Searching crystals of space group R-3m for a target elastic constant C33

The goal is an elastic constant C33 of 63 GPa, within 10 GPa, among 13 crystals of space group R-3m. We calculate candidates one by one with MACE-MPA-0 in MACE 0.3.16.

The table below lists the mean nearest-neighbour distance of each candidate from earlier calculations.

```json
[
  {"candidate": "Li4HgP2", "mean nearest-neighbour distance (Å)": 2.5120},
  {"candidate": "Mg4CdTe4Se", "mean nearest-neighbour distance (Å)": 2.9392},
  {"candidate": "Ti2InFe4As", "mean nearest-neighbour distance (Å)": 2.4405},
  {"candidate": "Co2Ni3O5", "mean nearest-neighbour distance (Å)": 2.1279},
  {"candidate": "LuSiO", "mean nearest-neighbour distance (Å)": 2.2464},
  {"candidate": "Mo3Sb2", "mean nearest-neighbour distance (Å)": 2.7286},
  {"candidate": "MgZnSe2", "mean nearest-neighbour distance (Å)": 2.7017},
  {"candidate": "FeNiSi4", "mean nearest-neighbour distance (Å)": 2.3253},
  {"candidate": "Cd2Pb3Te4Se", "mean nearest-neighbour distance (Å)": 3.1121},
  {"candidate": "Cd2AsCl", "mean nearest-neighbour distance (Å)": 2.8480},
  {"candidate": "TaNbGa2Fe4", "mean nearest-neighbour distance (Å)": 2.5772},
  {"candidate": "TaNb3C2N2", "mean nearest-neighbour distance (Å)": 2.2294},
  {"candidate": "TiCo4Mo", "mean nearest-neighbour distance (Å)": 2.4571}
]
```

Earlier results for crystals of space group R-3m suggest a rule of thumb. If the mean nearest-neighbour distance is larger, the elastic constant C33 is mostly lower, and this steers the search. The first candidate is LuSiO, and its elastic constant C33 comes out as 214 GPa. The result is too high. Next comes TaNbGa2Fe4, whose mean nearest-neighbour distance is larger at 2.5772 Å, and it yields 393 GPa. Contrary to the rule of thumb, the value for TaNbGa2Fe4 lies further off, so the mean nearest-neighbour distance is not the whole story. Since the value is too high, we try Cd2Pb3Te4Se, which has a larger mean nearest-neighbour distance (3.1121 Å). It gives 64 GPa. That makes this crystal the one we want, and we stop here.